The biaxial strain in the (100) plane at which BaO2 (I4/mmm) reaches a target band gap

We look for the biaxial strain in the (100) plane at which the band gap of BaO2 (I4/mmm) reaches 4.661 eV within 0.004 eV, and answer this with PBE0@PBE calculations in GPAW. For the structures, we rely on a prior relaxation with PBEsol. Only the settings -1.6, -0.8, 0, +0.8 and +1.6 % are open to calculation.

We start at +1.6 % and obtain 4.675 eV. A first result above the target at the outermost setting leaves only one direction open. The search therefore turns to +0.8 % and finds 4.668 eV.

A straight line through the last two runs reaches the target at about 0.00 %. The nearest available setting is 0 %, and it gives 4.659 eV. This lies within the tolerance of the target, so the search ends.